# What biaxial strain in the (001) plane gives NaYAsBr (P4/mmm) the volume per atom we are after

The question was at which biaxial strain in the (001) plane the volume per atom of NaYAsBr (P4/mmm) reaches 25.4 Å³, to within 0.1 Å³. I've tried to answer it with CHGNet 0.3.0 calculations in the chgnet package. The calculations can only be run at -3, -2, -1 and 0 %.

Starting at -3 %, I obtained 24.5 Å³. Because stretching a crystal usually gives it more volume, a value that is too low tells you which side of the range to search. I therefore went to -2 % and got 24.8 Å³.

Going by a straight line through the two most recent runs, the target should lie near 0.0 %. I used the nearest available setting, 0 %, which gave 25.4 Å³. That falls within the tolerance, so no further runs were needed.